**Adjusting biaxial strain in the (0001) plane to reach a target density in Al4InN5 (R-3m)**

Calculations with PBEsol in VASP are used to find at which biaxial strain in the (0001) plane the density of Al4InN5 (R-3m) equals 5.513 g/cm³, within 0.010 g/cm³. Calculations are available only at -2.25, -1.5, -0.75 and 0 %.

At 0 %, the first calculation gives 5.325 g/cm³. So far the value is too low. It is known that stretching a crystal usually lowers its density, and this points to -0.75 % as the next setting. The calculation there gives 5.395 g/cm³. A linear estimate from the two latest runs gives about -2.01 %. Running at -2.25 %, the closest available setting, yields 5.540 g/cm³. The runs at -2.25 % and -0.75 % lie on either side of the target, so -1.5 %, between them, is tried. It gives 5.467 g/cm³. The search ends without a match. Between -2.25 % and -1.5 %, two adjacent settings, the result crosses the target of 5.513 g/cm³, although neither comes within the tolerance. Of the two, -2.25 % comes closest with 5.540 g/cm³. Interpolating linearly gives a setting of about -1.97 %.